Finding the shear strain between [1-100] and [0001] at which Zr3TiN4 (R-3m) reaches a target mean nearest-neighbour distance

We look for the shear strain between [1-100] and [0001] that brings the mean nearest-neighbour distance of Zr3TiN4 (R-3m) to 2.2475 Å (tolerance 0.0010 Å), using PET-OMat-S in UPET. Runs are possible only at 0, +1.8, +3.6 and +5.4 %.

The first try uses +1.8 % and yields 2.2376 Å.

That is too low. One run does not show which way to go, so a second run follows at +3.6 %. It gives 2.2280 Å.

A straight line through the last two runs reaches the target near -0.1 %. The nearest available setting is 0 %, which gives 2.2472 Å.

This meets the target of 2.2475 Å within the tolerance, and the search stops.

In order of execution, the runs are as follows.

```
strain (%)  mean nearest-neighbour distance (Å)
1.8                                      2.2376
3.6                                      2.2280
0                                        2.2472
```